Among 13 crystals that contain selenium, I wanted to find one with a phonon-limited hole mobility at 300 K of 39 cm²/(V s), allowing 4 cm²/(V s). Rather than calculating all of them, I computed the phonon-limited hole mobility at 300 K with r2SCAN in VASP 6.6.1 for one candidate after another. The mobility also draws on other calculations: HSE06 bands from VASP, and GGA electron–phonon couplings from Quantum ESPRESSO. I begin with the effective hole mass of the candidates, known from earlier calculations and given in the table below.

\begin{tabular}{lrr}
\hline
candidate & structure & hole mass (mₑ) \\
\hline
Al2Se2S & Cm & 0.859 \\
Ca3SeS2 & P-3m1 & 0.535 \\
MgZn2SeS2 & P3m1 & 0.414 \\
BeCdSeS & Pmm2 & 0.403 \\
MgCdSeS & Pmm2 & 0.473 \\
Cd2TeSe & P-4m2 & 0.212 \\
ZnAlAsSe & R3m & 0.283 \\
Zn2BeSeS2 & I-4m2 & 0.410 \\
SrCa2Se3 & P-3m1 & 0.441 \\
Zn2BeSeS2 & P3m1 & 0.395 \\
B2SeC & I-42d & 0.332 \\
MgZnSe2 & R3m & 0.378 \\
SrAg2Se2 & P-3m1 & 0.303 \\
\hline
\end{tabular}

For crystals that contain selenium, previous results indicate that the phonon-limited hole mobility at 300 K is mostly lower when the effective hole mass is larger. This tells me which candidate to take next. The first candidate is MgCdSeS, with a phonon-limited hole mobility at 300 K of 31 cm²/(V s). As the value is too low, I went on to SrCa2Se3, whose effective hole mass of 0.441 mₑ is smaller. The calculation gives 34 cm²/(V s). This is too low, so I turned to a crystal with a smaller effective hole mass: MgZn2SeS2, whose effective hole mass is 0.414 mₑ. It gives 40 cm²/(V s). This is the crystal I was looking for, so the search ends here, after three runs.